# Search over strain along [001] under uniaxial stress for a target volume per atom in Ge4Te3S (Pm)

The aim here is to find the strain along [001] under uniaxial stress at which the volume per atom of Ge4Te3S (Pm) reaches 26.820 Å³ within 0.040 Å³, using rev-vdW-DF2 calculations in VASP. Runs are available at -1, 0, +1 and +2 % and at no other settings, which means the setting in question can only be one of these.

The search begins at +1 %, where the result is 26.592 Å³.

It is known that stretching a crystal usually gives it more volume. With the current value too low, this pointed the search toward +2 %, and the run there gave 26.817 Å³.

That is close enough to 26.820 Å³ to fall within the tolerance, and no further runs were needed.